Screening of crystals of space group P6_3/mmc for a specified elastic constant C33

Which of 15 crystals of space group P6_3/mmc has an elastic constant C33 of 240.22 GPa, within 10.00 GPa? Candidates are calculated one by one, using r2SCAN in the unnamed code. Values of mean nearest-neighbour distance from earlier calculations are available for all candidates and are given here.

| candidate | mean nearest-neighbour distance (Å) |
|---|---|
| Rb3Mo2Cl9 | 2.6478 |
| MnNiSn | 2.6057 |
| Ti3AlC2 | 2.2297 |
| Zr2RuB | 2.4912 |
| CuScO2 | 1.8952 |
| GaInO3 | 1.9875 |
| CdWN2 | 2.1977 |
| Na2S | 2.8241 |
| Ti2InGe | 2.6218 |
| AlCuO2 | 1.8716 |
| BaNbS3 | 2.6858 |
| SrCuN | 2.3714 |
| ScZn4InO7 | 1.9819 |
| Au | 2.8918 |
| LiNbCl3 | 2.3561 |

Among crystals of space group P6_3/mmc, a larger mean nearest-neighbour distance has generally gone with a lower elastic constant C33 in earlier results, and the search is steered accordingly.

First candidate: Au, giving an elastic constant C33 of 188.79 GPa. This is below the target, so a crystal with a smaller mean nearest-neighbour distance was chosen next: Na2S, whose mean nearest-neighbour distance is 2.8241 Å. It gives 34.88 GPa. The result for Na2S does not follow the trend with mean nearest-neighbour distance, so the mean nearest-neighbour distance is clearly not all that counts. Next comes LiNbCl3, chosen for its smaller mean nearest-neighbour distance of 2.3561 Å because the last result was too low, and it yields 64.01 GPa. Next comes ScZn4InO7, chosen for its smaller mean nearest-neighbour distance of 1.9819 Å because the last result was too low, and it yields 241.66 GPa. This is the crystal sought, and the search ends after four runs.